Among 12 crystals that contain tellurium, one with a formation energy of -1.551 eV/atom, within 0.030 eV/atom, is sought. The formation energy is calculated for one candidate at a time at the PBE+D3(BJ) level with VASP.

The following table lists the candidates together with their mean nearest-neighbour distance, taken from earlier calculations.

\begin{tabular}{lrr}
\hline
candidate & structure & mean nearest-neighbour distance (Å) \\
\hline
Ga4TeSe2S & R3m & 2.466 \\
HfTaTe2S2 & P2/m & 2.597 \\
ScTaTe2O2 & P3m1 & 2.370 \\
GaTlGe2Te2 & R3m & 2.614 \\
Cu2Sb2Te5 & P-3m1 & 2.842 \\
Bi2As4Te8Se & Cm & 2.844 \\
Sn2TeSe2S & Cm & 2.714 \\
Bi2Sb4Te3Se6 & C2/m & 2.880 \\
Ta2Mo2Te3Se5 & P3m1 & 2.631 \\
V2Mo2Te5Se3 & Pm & 2.612 \\
Bi4Sb2Te6Se3 & Cm & 2.995 \\
VReTeS3 & Pmn2\_1 & 2.400 \\
\hline
\end{tabular}

Earlier results for crystals that contain tellurium show that a larger mean nearest-neighbour distance mostly goes with a higher formation energy, and this trend is used to guide the choice of candidates.

The first candidate, Ta2Mo2Te3Se5, yields a formation energy of -0.534 eV/atom.

The result lies above the target, and the next candidate is therefore VReTeS3, whose mean nearest-neighbour distance is smaller at 2.400 Å. A value of -0.721 eV/atom is obtained.

A smaller mean nearest-neighbour distance is sought next because the value is too high, and ScTaTe2O2, with a mean nearest-neighbour distance of 2.370 Å, gives -1.555 eV/atom.

This result is within the tolerance, so this crystal was identified as the one sought.